Crystals of space group F-43m screened for a given transverse speed of sound

The task was to find which of 10 crystals of space group F-43m had a transverse speed of sound of 2.431 km/s, within 0.060 km/s. The transverse speed of sound was calculated with PET-OMat-S in UPET for one candidate at a time.

Earlier calculations had given the volume per atom for every candidate. The values were as follows.

| candidate | volume per atom (Å³) |
|---|---|
| GdMgCo4 | 14.454 |
| AlGa6InSb8 | 30.846 |
| Fe2CoSn | 13.305 |
| TaMnAlCo | 13.075 |
| Zr5SnN8 | 13.760 |
| Fe2CoPb | 14.159 |
| MoTeS | 22.668 |
| TiNbAlMo | 16.544 |
| Li2AlPd | 14.171 |
| Fe2CoGe | 11.670 |

Previous results for crystals of space group F-43m pointed to a lower transverse speed of sound in those with a larger volume per atom, and this served as the guide for the search.

1. First, Li2AlPd was calculated, giving a transverse speed of sound of 2.589 km/s.
2. Because the last result was too high, TiNbAlMo, with a larger volume per atom of 16.544 Å³, was calculated next and gave 2.433 km/s.

At 2.433 km/s, the result for TiNbAlMo met the target of 2.431 km/s, and the search was complete after two runs.